Tuning the band gap of LaAlO3 (cubic perovskite) through the share of La replaced by Y

Which share of La replaced by Y puts the band gap of LaAlO3 (cubic perovskite) at 2.816 eV, allowing 0.030 eV either way? Runs with PBEsol in Quantum ESPRESSO provide the answer. The calculations could be run only at 0, 25, 50, 75 and 100 %.

At 75 %, the first calculation yields 2.981 eV. So far the value is too high. To learn which way to move, we also run at 50 %. That gives 3.114 eV. Wrong direction, then. The search switches to the other side, at 100 %, which yields 2.834 eV. It lies within the tolerance of the target. No further run is needed.